We ask at which biaxial strain in the (001) plane the volume per atom of BaZrO3 (cubic perovskite) reaches 15.065 Å³, within 0.030 Å³, and answer with CHGNet 0.3.0+D3(BJ) calculations in the chgnet package. Runs are available at -2.25, -1.5, -0.75 and 0 % and at no other setting.

At -2.25 %, the first calculation yields 14.706 Å³. The value so far is too low. Since stretching a crystal usually gives it more volume, the search moves to -1.5 %, which gives 14.849 Å³.

The step helps but not enough. A run further on, at 0 %, returns 15.150 Å³. A straight line through the two latest points meets the target near -0.42 %. At -0.75 %, the closest available setting, we obtain 14.991 Å³. No available setting meets the tolerance. The neighbouring settings -0.75 % and 0 % bracket the target of 15.065 Å³, yet both miss it. Of the two, -0.75 % comes closest at 14.991 Å³. Linear interpolation places the target at about -0.40 %.

The table that follows summarizes the runs above, ordered as we make them.

| strain (%) | volume per atom (Å³) |
|---|---|
| -2.25 | 14.706 |
| -1.5 | 14.849 |
| 0 | 15.150 |
| -0.75 | 14.991 |